Among 14 crystals of space group R-3m that contain molybdenum, we look for one with an elastic constant C13 of 128.2 GPa, to within 6.0 GPa. Each candidate is calculated in turn, with MACE-MPA-0 in MACE.

Here is the formation energy for each candidate, taken from earlier calculations.

\begin{tabular}{lr}
\hline
candidate & formation energy (eV/atom) \\
\hline
Ta4CoRuMo2 & -0.266 \\
Ti2Nb2MoC5 & -0.541 \\
AlMo & -0.009 \\
TiAl3Co3Mo & -0.218 \\
Zr4MoN5 & -1.424 \\
V4MoN5 & -0.866 \\
RuMoN2 & 0.266 \\
Nb2V2MoC5 & -0.337 \\
CuMo & 0.352 \\
Ga2Fe3Mo3 & 0.007 \\
AgMo & 0.544 \\
In2Fe3Mo3 & 0.300 \\
TiMo3N4 & -0.572 \\
CoMoSi4 & -0.248 \\
\hline
\end{tabular}

For crystals of space group R-3m that contain molybdenum, earlier results suggest a simple rule: a higher formation energy mostly means a lower elastic constant C13. We follow it here.

Our first calculation, for AgMo, gives 82.8 GPa.

Since the result is below the target, we pick RuMoN2, with a lower formation energy of 0.266 eV/atom. Result: 193.8 GPa.

Drawing a straight line through the two latest results, we expect the target near a formation energy of 0.430 eV/atom. We take CuMo (0.352 eV/atom) and get 130.9 GPa.

This crystal meets the target, and we stop after three runs.